The biaxial strain in the (001) plane is sought at which the minimum direct gap of Al2AsP (P-4m2) comes to 0.984 eV (tolerance 0.020 eV). Method: LDA in CP2K 2026.2. The calculations can be run at 0, +1.5, +3 and +4.5 % and at no other setting.

A first run at 0 % yields 1.399 eV. With the extreme setting the value is too high, which leaves settings on one side only. +3 % comes next and gives 1.121 eV. A linear estimate puts the target at about +4.5 %, so +4.5 % is next and gives 0.983 eV. The answer is +4.5 %, where the value is 0.983 eV, found in three runs.